Calculations with PBEsol in Quantum ESPRESSO 7.5 were used to locate the biaxial strain in the (0001) plane at which the strain normal to the plane of Al2InN3 (P3m1) came to −1.4 %, within 0.1 %. Only the settings -3, -1.5, +1.5 and +3 % were available for the calculations.

We started at +1.5 % and obtained −0.7 %. The value obtained so far was too high. Since a crystal that is stretched in a plane usually gets thinner across it, the search moved to +3 %, which gave −1.4 %. This met the target of −1.4 % within the tolerance, completing the search after two runs.